# Locating the biaxial strain in the (0001) plane at which MgZnO2 (R3m) attains a given volume per atom

The task is to find the biaxial strain in the (0001) plane that brings the volume per atom of MgZnO2 (R3m) to 12.17 Å³ within 0.03 Å³. To this end, calculations were performed with rigid-ion Morse in LAMMPS. Calculations can be carried out only at the following settings: -2, -1, 0, +1 and +2 %.

The initial run was made at 0 % and produced 11.88 Å³. It is established that stretching a crystal usually gives it more volume. Given that the value so far is too low, the next setting to examine is +1 %, and its result is 12.02 Å³. A straight line through the last two runs reaches the target at about +2.1 %. The nearest available setting is +2 %, which gave 12.15 Å³. The tolerance is met, and the search is accordingly closed.